## Crystals of two elements: finding a match for a target Debye temperature

The question is which of 11 crystals of two elements reaches a Debye temperature of 243 K, give or take 20 K. Each candidate gets its own PBEsol calculation in Quantum ESPRESSO 7.5. Earlier calculations give us the volume per atom for each candidate, listed here:

| candidate | structure | volume per atom (Å³) |
|---|---|---|
| SrCa | P4/mmm | 46.04 |
| AgMo3 | Cu3Au type | 15.35 |
| ScBi | rock salt | 26.15 |
| Mo3Ge | Pm-3n | 14.75 |
| BeNi | CsCl type | 8.62 |
| LiAl | Fd-3m | 15.72 |
| RbCl | CsCl type | 29.26 |
| MoP | WC type | 14.11 |
| MgSe | zinc blende | 26.15 |
| CoS | rock salt | 12.10 |
| GeC | zinc blende | 11.88 |

So to pick the next candidate, we lean on what earlier results show for crystals of two elements: those with a larger volume per atom mostly have a lower Debye temperature.

Our first calculation is for GeC, and it gives 728 K. The value being too high, the search turns to SrCa, which has a larger volume per atom (46.04 Å³). Its calculated value is 160 K. This is too low. A crystal with a smaller volume per atom is next. This is RbCl, with a volume per atom of 29.26 Å³. It gives 197 K. Too low. Next is ScBi, whose volume per atom is smaller at 26.15 Å³, and it gives 229 K. That matches the target of 243 K within the tolerance, so this crystal is the one we wanted.